**Locating the biaxial strain in the (0001) plane that yields the required band gap in Al2Ga5InSe8 (P3m1)**

This entry records a search for the biaxial strain in the (0001) plane that brings the band gap of Al2Ga5InSe8 (P3m1) to 0.780 eV, with a tolerance of 0.060 eV. Each run uses PBE+D3(BJ) in GPAW. Calculations are available only at -3, -1.5, 0, +1.5 and +3 %.

The first run, at 0 %, gives 0.907 eV.

The result exceeds the target, and a second point is needed to see which way to go. At -1.5 % the value is 1.111 eV.

A straight line through the last two runs reaches the target at about +0.9 %. The nearest available setting is +1.5 %, which gives 0.602 eV.

The target of 0.780 eV falls between the results of two adjacent settings, 0 % and +1.5 %, and no available setting lies between these. Neither result is within the tolerance. The best available is 0 %, giving 0.907 eV, and a straight-line estimate places the target near +0.6 %.